To identify, among 11 crystals of four elements, a crystal with a band gap of 2.30 eV to within 0.20 eV, HSE06 calculations in the unnamed plane-wave code are carried out for one candidate after another. The geometries used here are those obtained from an earlier relaxation with PBE.

For each candidate, the mean atomic mass is available beforehand, as shown below.

| candidate | mean atomic mass (u) |
|---|---|
| TaWCN (Pmm2) | 97.70 |
| Ba2TiPbO6 (P4mm) | 62.57 |
| In4CdAs4S (R3m) | 90.34 |
| NbPtSe2S2 (Imm2) | 85.01 |
| La2ScGaO6 (P-6m2) | 48.85 |
| NbAlPb2O6 (Pmm2) | 63.03 |
| Sn4Te2SeS5 (Cm) | 80.78 |
| Ba3Ti2SnO9 (P4/mmm) | 51.36 |
| LuYAl2O6 (Imm2) | 41.38 |
| Ga6Sb3As2P (P31m) | 80.37 |
| Ba2TaRuO6 (P4/mmm) | 65.27 |

In earlier results for crystals of four elements, the mean atomic masses and band gaps have mostly moved in opposite directions, a higher mean atomic mass usually meaning a smaller band gap. The selection follows this pattern.

The calculation for Ga6Sb3As2P, the first candidate, yields 0.00 eV. As the result falls short of the target, the next candidate should have a lower mean atomic mass. Ba2TiPbO6, with 62.57 u, yields 2.17 eV. As the value lies within the tolerance of the target, this crystal is the one sought, found after two runs.